Using GPAW with r2SCAN, the search determines the thickness of a film with (100) faces at which the band gap of GeO2 (rutile) equals 2.48 eV, within a tolerance of 0.03 eV. Before these calculations, the crystal structures had been relaxed with a different method, PBE. The available settings are 4.5, 6.7, 8.9 and 11.2 Å, and runs at any other setting are not possible.

The search begins at 11.2 Å, where the calculation gives 2.31 eV. With the starting setting at the edge of what is available and its result below the target, the search can only proceed in one direction. It moves to 6.7 Å, where the calculation returns 2.63 eV.

The runs at 6.7 Å and 11.2 Å fall on either side of the target, so 8.9 Å is tried between them, giving 2.47 eV. This meets the target within the allowed tolerance, and the search ends with three runs in total.